### Search for a target formation energy among crystals that contain titanium

The aim is a crystal among 9 crystals that contain titanium whose formation energy is -3.3142 eV/atom, within 0.1000 eV/atom. The formation energy is obtained with SevenNet-l3i5 in SevenNet 0.13.0 for one candidate after another. For each candidate, the mean nearest-neighbour distance is known from earlier calculations:

```
candidate           mean nearest-neighbour distance (Å)
TiSi3O8 (P3)                                     1.6407
Ti2VMo2N5 (R3m)                                  2.0945
ZrTi3O8 (Cmmm)                                   2.0978
Ti3Ta3Si2C4 (P3m1)                               2.2498
Ba3Zr2TiO9 (P-3m1)                               2.2323
HfTiO4 (P2_1/c)                                  1.9900
Ti4W3MoSi8 (Pm)                                  2.4910
ZrTi3Si4 (P2_1/m)                                2.5132
TiSnPb2O6 (P4/mmm)                               2.1561
```

For crystals that contain titanium, earlier results link the mean nearest-neighbour distance to the formation energy: where the mean nearest-neighbour distance is larger, the formation energy is mostly higher. The choice of candidates follows this. The first candidate is ZrTi3Si4, with a formation energy of -0.8025 eV/atom. Since the value is above the target, HfTiO4 is chosen for its smaller mean nearest-neighbour distance of 1.9900 Å. Its result is -3.2606 eV/atom. This is the crystal that was looked for, and the search ends.